The question here is at which biaxial strain in the (111) plane the mean nearest-neighbour distance of LaNi2 (cubic Laves) reaches 2.7419 Å, within 0.0010 Å. We answer it with PBE calculations in the unnamed code. The available settings are limited to 0, +0.5, +1 and +1.5 %.

Starting at 0 %, the result is 2.7577 Å.

The value from the first run, made at one end of the range of settings, is too high. The remaining candidates all lie on one side of it. Taking +1 % next, we get 2.7420 Å. That is within the tolerance, so the search ends here.